Among 11 crystals of space group R3m, we are looking for a minimum optical phonon frequency of 53 cm⁻¹, within 2 cm⁻¹, calculating one candidate after another with PET-OMat-S in UPET.

The table below collects the bulk modulus of each candidate, taken from earlier calculations.

```
candidate   bulk modulus (GPa)
Al4InAs2P3               70.51
CuSnTeSe                 58.26
Zn5Hg2Te6S               40.01
Si6SnC7                 186.21
Al5Sb3AsP                55.79
Ti4CrFe2Ni              167.57
Y2Sc4AlN7               183.11
AlGa4Sb3P2               52.87
NiGeTeS                  67.97
Co2PtRuSi8              150.07
Hf2Nb2N3                222.23
```

Previous calculations on crystals of space group R3m show a pattern: where the bulk modulus is higher, the minimum optical phonon frequency is mostly higher as well. This steers our choice.

1. Starting with AlGa4Sb3P2, we get a minimum optical phonon frequency of 36 cm⁻¹.
2. That is too low, so we moved to a crystal with a higher bulk modulus: Al4InAs2P3, at 70.51 GPa. It gives 47 cm⁻¹.
3. The value is too low, so we went for Co2PtRuSi8, which has a higher bulk modulus of 150.07 GPa. It gives 54 cm⁻¹.

So this is the crystal we were looking for, and the search ends after three runs.